## Density of Mg2Cd3Te5 (R3m) as a function of biaxial strain in the (0001) plane

Target for Mg2Cd3Te5 (R3m): density of 4.97 g/cm³, tolerance 0.01 g/cm³. The setting varied is biaxial strain in the (0001) plane. Calculations use PBEsol in VASP. We can compute at 0, +0.8, +1.6 and +2.4 %, and at no setting in between.

The first calculation, at 0 %, returns 5.02 g/cm³. As stretching a crystal usually lowers its density, a value that is too high calls for a step toward +1.6 %. That run gives 4.93 g/cm³. Drawing a line through the last two results gives about +0.89 %. At +0.8 % the result is 4.97 g/cm³. This result is close enough to 4.97 g/cm³, and the search ends.